## Search over strain along [001] under uniaxial stress for a chosen volume per atom of HgZnTe2 (P-4m2)

For HgZnTe2 (P-4m2), the strain along [001] under uniaxial stress that gives a volume per atom of 32.903 Å³, within 0.020 Å³, is sought with PBE calculations in VASP. Only the settings -4.5, -3, -1.5 and 0 % are available for runs.

Run one: -3 %, with 32.775 Å³.

It is known that stretching a crystal usually gives it more volume. With the current value too low, the next setting is 0 %, giving 33.033 Å³.

A linear estimate from the last two runs puts the target near -1.5 %. The closest setting, -1.5 %, yields 32.909 Å³.

That meets the target of 32.903 Å³ within tolerance. The search stops here, after three runs.